The aim is to find the biaxial strain in the (0001) plane at which Co3Ni3Ru (R3m) has a volume per atom of 11.163 Å³, within 0.020 Å³. Method: PBEsol in the unnamed code. Runs are possible only at the following settings: 0, +0.75, +1.5 and +2.25 %.

At +2.25 % the result is 11.289 Å³.

So far the result is too high. Because stretching a crystal usually gives it more volume, the search moves to +0.75 %, which gives 11.052 Å³.

The last two results, joined by a straight line, hit the target at about +1.45 %. A run at +1.5 %, the nearest setting, gives 11.170 Å³.

That result is close enough to 11.163 Å³. The search stops after three runs.